Crystals that contain scandium selected by Drude plasma energy

Which of 14 crystals that contain scandium has a Drude plasma energy of 4.164 eV, to within 0.200 eV? The Drude plasma energy is obtained candidate by candidate from r2SCAN calculations in the unnamed code.

Each candidate's Fermi velocity has been determined in earlier calculations. The values are as follows.

| candidate | mean Fermi velocity (×10⁵ m/s) |
|---|---|
| ScSe (rock salt) | 6.65 |
| ScC2 (P6/mmm) | 6.77 |
| ScZrN2 (R-3m) | 8.16 |
| Sc3In (Cu3Au type) | 1.93 |
| ScVN2 (R-3m) | 3.45 |
| ScRu (CsCl type) | 5.91 |
| Sc2C (R-3m) | 1.93 |
| Sc2SeS (R-3m) | 4.11 |
| ScS (rock salt) | 7.51 |
| ScTiN2 (R-3m) | 5.82 |
| ScB2 (P6/mmm) | 6.30 |
| ScH2 (fluorite) | 5.92 |
| MgScCu2 (Heusler) | 5.53 |
| Sc2AsO (R-3m) | 4.55 |

Among crystals that contain scandium, a higher Fermi velocity has in earlier results mostly gone together with a higher Drude plasma energy, and the selection follows this relation.

The initial calculation, for ScH2, yields 4.850 eV. This is too high, so a crystal with a lower Fermi velocity is taken next: MgScCu2, whose Fermi velocity is 5.53 ×10⁵ m/s. It gives 5.763 eV. The result for MgScCu2 moved away from the target, contrary to the rule of thumb, so the Fermi velocity does not determine the outcome alone. The search continues. Since the result is too high, ScVN2 is chosen next for its lower Fermi velocity (3.45 ×10⁵ m/s). Its calculation yields 4.112 eV. With its result inside the tolerance, this crystal is the one sought, and no further candidates are examined.